**Screening crystals of three elements by transverse speed of sound**

Which of 13 crystals of three elements has a transverse speed of sound of 2.237 km/s, within 0.070 km/s? We calculate the transverse speed of sound for one candidate at a time, using HSE06 in the unnamed plane-wave code. The volume per atom of each candidate has been calculated before. These results are collected below.

```
candidate  structure  volume per atom (Å³)
In4CoPd       P4/mmm                  20.6
Ta2Al3Ni    P6_3/mmc                  14.6
CoPtCl6          R-3                  21.4
Al4Ni3Ru      P4/mmm                  12.1
V2FeMo       Heusler                  12.7
TiAl5Cu       P4/mmm                  15.8
Hf3TiO8         Immm                  12.0
VSnO4           Cmmm                  10.8
ScHfSn        P4/nmm                  23.4
AlIrO4        I4_1md                   9.6
ZrNiGe2       P4/nmm                  16.1
HfZn3Al3        R-3m                  18.3
ZrTaN2          Pmma                  11.1
```

For crystals of three elements, earlier results suggest a pattern. Where the volume per atom is larger, the transverse speed of sound is mostly lower. We let this guide the search.

Our first calculation is for ZrTaN2. The transverse speed of sound is 4.011 km/s. We are above the target, so the next crystal should have a larger volume per atom. CoPtCl6 fits, with 21.4 Å³, and gives 2.207 km/s. We are now within the tolerance, so this is the crystal the search was meant to find.